Question: which of 11 crystals that contain lead has a minimum direct gap of 3.3 eV, within 0.1 eV? The minimum direct gap is calculated with r2SCAN in the unnamed code, one candidate at a time.

Known volume per atom, taken from earlier calculations, per candidate:

```
candidate             volume per atom (Å³)
K2Ge2Pb2O7 (P-3)                     17.65
Sr2ZrPbO6 (Amm2)                     14.75
CdPbSeS (Pmm2)                       32.06
ScTaPb2O6 (Fm-3m)                    13.44
Si5Ge6Pb (C2)                        22.69
MoPb2O5 (C2/m)                       17.49
Li2Ta2PbO7 (I4/mmm)                  11.88
Ba2Ti3PbO9 (P-3m1)                   12.56
MgPbAsP (I2_12_12_1)                 27.79
MgPbS2 (I4/mcm)                      21.95
ScTaPb2O6 (I4/m)                     13.35
```

For crystals that contain lead, earlier results indicate that the minimum direct gap is mostly smaller where the volume per atom is larger. The search uses this to decide which candidate to try.

First candidate: Sr2ZrPbO6, with 1.8 eV. That is too low. So the next candidate has a smaller volume per atom: Li2Ta2PbO7, with 11.88 Å³. It gives 3.4 eV. This is the one that was looked for, with the target of 3.3 eV met.